### Which of the crystals that contain thorium has the required Young's modulus?

Worked exercise: from a list of 15 crystals that contain thorium, identify one with a Young's modulus of 207.2 GPa, give or take 10.0 GPa. The calculations use PBEsol in the unnamed code and are done one by one. We begin with the volume per atom of each candidate, known from previous calculations and set out below.

```
candidate   structure  volume per atom (Å³)
Th5Sn3       P6_3/mcm                  29.9
ThSc3      Cu3Au type                  25.3
ThAl             Cmcm                  25.9
ThAl2Au2       P4/nmm                  19.8
Th3Al2         P4/mbm                  26.4
ThMoB4           Cmmm                  11.1
Th4Se3SO4        I4mm                  18.3
ThCd3        P6_3/mmc                  23.9
ThTeO          P4/nmm                  21.0
Th3YN4          Pm-3m                  16.3
ThOs2Ge2       I4/mmm                  18.0
ThLaIr6B4      P6/mmm                  13.7
Th2BrN2Cl        P4mm                  19.7
ThGeTe         I4/mmm                  26.3
ThVB4            Cmmm                  10.7
```

In earlier results for crystals that contain thorium, those with a larger volume per atom have mostly had a lower Young's modulus, so we choose candidates with this in mind. Take ThTeO first. Its calculated Young's modulus is 155.3 GPa. That is too low, so we turn to a crystal with a smaller volume per atom: Th4Se3SO4, whose volume per atom is 18.3 Å³. It gives 171.1 GPa. A straight line through the last two results puts the target at a volume per atom of about 12.1 Å³. Of the candidates left, ThMoB4 (11.1 Å³) comes nearest, and it gives 462.3 GPa. From a linear estimate, a volume per atom of about 17.4 Å³ should hit the target. Of the remaining crystals, ThOs2Ge2 is closest at 18.0 Å³, and its result is 207.6 GPa. That matches the target of 207.2 GPa, so this crystal is the one sought.